The aim is to find which of 10 crystals of space group Pmn2_1 has a band gap of 1.13 eV, within 0.08 eV. The band gap is calculated for one candidate at a time, with PBEsol in GPAW. Before these calculations, all structures were relaxed with r2SCAN. The table below gives the known mean atomic mass for every candidate.

| candidate | mean atomic mass (u) |
|---|---|
| InHO2 | 37.0 |
| InCoAuBi | 144.9 |
| ZnAu2SiS4 | 77.0 |
| AlInAsP | 61.9 |
| Ga2SbAs | 84.0 |
| GaBSbN | 54.1 |
| ZnHgSe2 | 106.0 |
| ZnAg2SiS4 | 54.7 |
| ZnCu2SiS4 | 43.6 |
| CdSeO4 | 42.6 |

The choice of candidates rests on earlier results for crystals of space group Pmn2_1. In these, the band gap is mostly smaller where the mean atomic mass is higher. The first candidate, ZnHgSe2, gives 0.00 eV. A result that is too low calls for a lower mean atomic mass. The candidate AlInAsP has 61.9 u. It yields 1.18 eV. This crystal is therefore the one that was sought.